### Adjusting thickness of a film with (110) faces to reach a given surface energy in In2AsP (I-42d)

At which thickness of a film with (110) faces does In2AsP (I-42d) have a surface energy of 0.517 J/m², within 0.002 J/m²? This is determined with PBE calculations in the unnamed plane-wave code. Only the following settings are available for runs: 4.3, 8.6, 12.9 and 17.2 Å.

Starting at 17.2 Å gives 0.523 J/m².

The first run already used a setting at the end of the range, and its value came out too high. That leaves only the settings on one side of it, so the next run uses 12.9 Å. It gives 0.518 J/m². This is close enough to 0.517 J/m². The search is complete.